Which of these 11 crystals of space group Pmm2 has a formation energy of -0.25 eV/atom, within 0.05 eV/atom? The formation energy is calculated for one candidate at a time with r2SCAN in VASP.

For reference, the table below gives the mean nearest-neighbour distance of the candidates, taken from earlier calculations.

| candidate | mean nearest-neighbour distance (Å) |
|---|---|
| GaAl3N4 | 1.895 |
| Cu12Sn3Sb | 2.614 |
| SiGe2SnO8 | 1.846 |
| Ag3Au3Sn2 | 2.872 |
| BePbSeS | 2.376 |
| ScHf2Nb | 3.046 |
| Al3SbAsP | 2.443 |
| AlGa2InSb4 | 2.686 |
| Ta2WSi4Ge | 2.613 |
| MgHgTeSe | 2.672 |
| TiNb4VN6 | 2.138 |

For crystals of space group Pmm2, the mean nearest-neighbour distance and the formation energy have mostly risen together in earlier results. So we pick candidates with that in mind.

Candidate one is SiGe2SnO8, which gives -2.06 eV/atom.

The result is too low. We move to AlGa2InSb4, whose mean nearest-neighbour distance is larger at 2.686 Å, and get -0.23 eV/atom.

This is the crystal we were looking for, so the search stops here.